Among 8 crystals of space group C2/m, which one has a shear modulus of 139.7 GPa? The tolerance is 4.0 GPa. Candidates are calculated one after another with PET-OMat-S in UPET.

The mean nearest-neighbour distance of each candidate is known from earlier calculations. The values are listed below.

\begin{tabular}{lr}
\hline
candidate & mean nearest-neighbour distance (Å) \\
\hline
Co2Ni4Pt3 & 2.54 \\
Y6ScInN8 & 2.39 \\
Si4Sn & 2.40 \\
Sn6C5 & 2.37 \\
HgPdPtTe3 & 2.70 \\
CaZrCo4Si4 & 2.38 \\
Na2CoSiO4 & 1.98 \\
ZrHf2C2N & 2.30 \\
\hline
\end{tabular}

Earlier results for crystals of space group C2/m show that those with a larger mean nearest-neighbour distance mostly have a lower shear modulus. This trend guides the choice of candidates.

The search begins with ZrHf2C2N, which gives a shear modulus of 171.3 GPa.

This is too high. A crystal with a larger mean nearest-neighbour distance is next: Si4Sn, with 2.40 Å. It gives 44.5 GPa.

From a linear estimate through the last two points, the target lies at a mean nearest-neighbour distance of about 2.32 Å. Sn6C5, at 2.37 Å, comes closest and returns 62.9 GPa.

After three runs, the screening stops without a suitable crystal. The wanted mean nearest-neighbour distance should lie between 2.30 Å and 2.37 Å, given the results and the rule that guided the search. No candidate left to try falls inside this window. The nearest value came from ZrHf2C2N, with 171.3 GPa.